Tuning the minimum direct gap of CaCu2O2 (I4_1/amd) through the pressure

Here is our question. At which pressure does the minimum direct gap of CaCu2O2 (I4_1/amd) reach 1.226 eV, within 0.030 eV? We answer it with PBE calculations in VASP 6.6.1. Only the following settings can be chosen for a run: 0, 5, 10, 15 and 20 GPa.

First we try 0 GPa. We obtain 1.587 eV.
The first run sat at one end of the range of settings, and its result came out too high. That leaves settings on one side only. The next run, at 10 GPa, gives 1.217 eV.
We have hit the target within the tolerance. The search is over.
We can also estimate the exact setting. Interpolating between the runs, exactly 1.226 eV is reached at about 9.76 GPa.